The question addressed here is at which share of Lu replaced by Y the volume per atom of LuZrHf2 (P-6m2) reaches 24.540 Å³, within 0.030 Å³, and calculations with MACE at the MACE-MPA-0 level are used to answer it. It should be kept in mind that the available settings are limited to 0, 25, 50, 75 and 100 %.

A calculation at 25 % provides the starting value of 24.234 Å³. The first value undershoots, and to learn which way to proceed a run at 0 % is added, which gives 24.080 Å³.

A linear estimate based on the two latest runs gives roughly 75 %, and the calculation at the closest available setting, 75 %, returns 24.531 Å³. This lies within the tolerance, and the search ended there.